**Which of the crystals of space group P-3m1 has the wanted maximum zone-centre phonon frequency without LO shift**

There are 10 crystals of space group P-3m1 to choose from. We want one whose maximum zone-centre phonon frequency without LO shift is 1168.9 cm⁻¹, to within 40.0 cm⁻¹. The maximum zone-centre phonon frequency without LO shift is calculated for each candidate in turn, with VASP at the PBEsol level. Earlier calculations give the volume per atom of each candidate. The table below lists them.

| candidate | volume per atom (Å³) |
|---|---|
| Li2CuI3 | 24.353 |
| Hf2As2S | 21.150 |
| Y2CN2O2 | 13.659 |
| AlMoN2 | 9.107 |
| Sn2PbTe3 | 31.881 |
| K2AgCl3 | 26.156 |
| PdPtTe2 | 21.217 |
| Ni2Pd | 11.995 |
| BaHfP2O8 | 14.787 |
| TaWC2 | 10.928 |

The choice is guided by earlier results for crystals of space group P-3m1. They show that a larger volume per atom mostly comes with a lower maximum zone-centre phonon frequency without LO shift.

We start with Li2CuI3. The result is 316.7 cm⁻¹. Since the value is too low, we look for a smaller volume per atom. Y2CN2O2 has 13.659 Å³. It gives 2134.7 cm⁻¹. A straight line through the last two points hits the target near a volume per atom of 19.340 Å³. The best remaining match is Hf2As2S, at 21.150 Å³. Its result is 289.7 cm⁻¹. The result is below the target. The next candidate should have a smaller volume per atom. We take BaHfP2O8, whose volume per atom is 14.787 Å³, and get 1177.1 cm⁻¹. The result is close enough to the target. So this crystal is the one we wanted.